For GaCuO2 (R-3m), the biaxial strain in the (10-10) plane is sought that gives a minimum direct gap of 1.90 eV, with a tolerance of 0.01 eV. All runs use LDA in SIESTA. The protocol allows calculations at -0.5, 0, +0.5 and +1 % and at no intermediate or further settings.

Starting at +0.5 %, the calculation yields 1.78 eV. This is too low. As the direction is not yet known, a second run is made at 0 %, giving 1.85 eV. Estimate (straight line through the last two runs): about -0.36 %. Next run at -0.5 %, nearest available. Result: 1.90 eV. With this result inside the tolerance, the search is concluded.